# Selecting a crystal from crystals of two elements by its mean nearest-neighbour distance

The question is which of 10 crystals of two elements has a mean nearest-neighbour distance within 0.020 Å of 2.511 Å. Calculations with HSE06 in the unnamed code are made for one candidate after another. The table below gives the known mean atomic mass for every candidate.

| candidate | mean atomic mass (u) |
|---|---|
| InAg5 (P-62m) | 109.0 |
| ZnSe (P6_3mc) | 72.2 |
| MgS (wurtzite) | 28.2 |
| TaSi2 (Fddd) | 79.0 |
| BaPb5 (P6/mmm) | 195.6 |
| FeNi3 (Cu3Au type) | 58.0 |
| TaMo (CsCl type) | 138.4 |
| VW3 (Fm-3m) | 150.6 |
| CdS (wurtzite) | 72.2 |
| TaN (rock salt) | 97.5 |

For crystals of two elements, earlier results link mean atomic mass and mean nearest-neighbour distance. Those with a higher mean atomic mass mostly have a larger mean nearest-neighbour distance. This relation guides the choice.

1. ZnSe is calculated first. The result is 2.468 Å.
2. Being below the target, this calls for a candidate with a higher mean atomic mass. TaSi2, at 79.0 u, gives 2.525 Å.

The target was 2.511 Å, and this result lies within the tolerance. This crystal is therefore the one that was sought.